# HfTi2N3 (Immm): setting the volume per atom through the choice of strain along [100] under uniaxial stress

Which strain along [100] under uniaxial stress brings the volume per atom of HfTi2N3 (Immm) to 10.46 Å³, within 0.01 Å³? Calculations with PBE in VASP can answer this. Please keep in mind that only -2.4, -1.2, 0, +1.2 and +2.4 % can be computed. Intermediate settings are not accessible.

At +2.4 %, the calculation gives 10.52 Å³. Because stretching a crystal usually gives it more volume, and the current value is too high, the appropriate next step is 0 %. The run there gives 10.39 Å³. Drawing a straight line through the two most recent points puts the target near +1.3 %, so the next run is at +1.2 %, the closest setting available, and it yields 10.45 Å³. With the result inside the tolerance, the search stops at this point.